Finding the biaxial strain in the (0001) plane that gives SiGeSn2 (P3m1) a target density

We look for the biaxial strain in the (0001) plane at which SiGeSn2 (P3m1) has a density of 4.779 g/cm³, within 0.010 g/cm³, and run PBE calculations in VASP to find it. For this question, the data set offers runs at -0.75, 0, +0.75 and +1.5 % and nowhere else.

The search begins at +1.5 %, which gives 4.746 g/cm³.

Because the value is too low and stretching a crystal usually lowers its density, the search chooses 0 % next. That run returns 4.860 g/cm³.

A linear estimate from the last two runs puts the target near +1.07 %. We run at +0.75 %, the closest setting available, and obtain 4.801 g/cm³.

No setting meets the target. The results at +0.75 % and +1.5 %, two neighbouring settings, bracket 4.779 g/cm³, but neither lies within the tolerance. The closest is +0.75 %, with 4.801 g/cm³, and a straight line between the two results reaches the target at about +1.05 %.